Pressure needed for the target mean nearest-neighbour distance of InTl2I3 (Cmmm)

This report tracks a search for the pressure that brings the mean nearest-neighbour distance of InTl2I3 (Cmmm) to 3.366 Å within 0.007 Å, using LDA in GPAW 26.7.0. The available settings are limited to 0, 1.5, 3 and 4.5 GPa.

We start at 0 GPa and obtain 3.504 Å.

It is known that pressure usually brings the atoms closer together. With the value too high, the next setting is 1.5 GPa, and it gives 3.449 Å.

The last step went the right way but not far enough, so the next run is at 3 GPa, further on. It gives 3.405 Å.

A straight line through the last two results meets the target at about 4.3 GPa, so we run at the nearest available setting, 4.5 GPa, and get 3.367 Å.

That lies within tolerance of the target of 3.366 Å. The search ends after four runs.